Here we search 12 crystals that contain silicon for a volume per atom of 12.49 Å³, allowing 0.70 Å³ either way. Every calculation is a PET-OMat-S run in UPET 0.3.1, made for one candidate before moving on.

The table lists the candidates together with their mean atomic masses, which are already known.

```
candidate,structure,mean atomic mass (u)
Cu2SiSe3,Cc,65
Sr3SiSe,P3m1,74
Hf2TaNbSi4,Pmmm,93
SrAlSiH,P3m1,36
CoNiRuSi6,P3m1,43
SiGe7,Cm,67
ZnNi2Si,Heusler,53
Ti3Si3N8,Pm,24
VCoRuSi6,P3m1,42
Si2Sn3,Cm,82
PdSiC,half-Heusler,49
SrSi2,P4_132,48
```

For crystals that contain silicon, earlier results indicate that the volume per atom is mostly larger where the mean atomic mass is higher. We let this steer the search.

Starting with SrAlSiH, the calculation gives 19.11 Å³. That is too high, so we turn to a crystal with a lower mean atomic mass: Ti3Si3N8, whose mean atomic mass is 24 u. It gives 12.29 Å³. This crystal is therefore the one we wanted, found after two runs.